**Searching crystals of space group Pmmm for a wanted volume per atom**

The task: among 11 crystals of space group Pmmm, find one whose volume per atom is 24.10 Å³, within 0.50 Å³. We run MACE-MPA-0 in MACE 0.3.16 for one crystal at a time. Each candidate comes with a known mean atomic mass, listed here:

```
candidate    mean atomic mass (u)
MnFe4Pd2Pt                  85.78
VNiPt                      101.57
Cd4TeSe2S                   95.91
Fe2PdPt                    103.30
Li7InO4                     18.95
MgCuSO                      33.98
SiGePb2O8                   53.59
Ge2Pb2Te3Se                127.68
Fe2Ni5Cu                    58.59
HfTa3Se8                   112.76
Mn2Ni4PdPt                  80.77
```

We can lean on earlier results for crystals of space group Pmmm. In those, crystals with a higher mean atomic mass mostly had a larger volume per atom. The choice follows this trend.

The first candidate is Mn2Ni4PdPt. Its volume per atom comes out as 12.80 Å³.

This is too low, so we go to a crystal with a higher mean atomic mass. That is Ge2Pb2Te3Se, with 127.68 u. Its result is 30.35 Å³.

From the last two results, a straight line points to a mean atomic mass of roughly 110.97 u. We take HfTa3Se8, with 112.76 u, as the closest. It gives 24.30 Å³.

This is the crystal we were looking for.